The aim is the strain along [110] under uniaxial stress giving Ba2ZrTiO6 (P4/mmm) a volume per atom of 13.478 Å³, within 0.010 Å³, found by PBEsol calculations in Quantum ESPRESSO 7.5. The computed data cover only the settings -3, -2, -1 and 0 %.

A first calculation at 0 % yields 13.554 Å³. It is known that stretching a crystal usually gives it more volume. As the value obtained so far is too high, −1 % is chosen next and yields 13.484 Å³. The result matches the target of 13.478 Å³ within the tolerance, so the search ends after two runs.